Using UPET with PET-OMat-S, we search for the pressure at which CoB (Pnma) reaches a lattice parameter b of 3.0448 Å, within 0.0030 Å. Calculations are available only at the following settings: 0, 5, 10 and 20 GPa.

The first run, at 0 GPa, gives 3.0620 Å. The value so far is too high. Since pressure usually shortens the lattice parameters, the next setting should lie on the side this indicates, so we try 10 GPa. It gives 3.0286 Å. A linear estimate from the last two runs puts the target at about 5.1 GPa. The nearest setting we can use is 5 GPa, and it gives 3.0445 Å. The result lies within the tolerance, so no further runs are needed.

The runs described above are set out in the next table, in the same order in which they were carried out.

| pressure (GPa) | b (Å) |
|---|---|
| 0 | 3.0620 |
| 10 | 3.0286 |
| 5 | 3.0445 |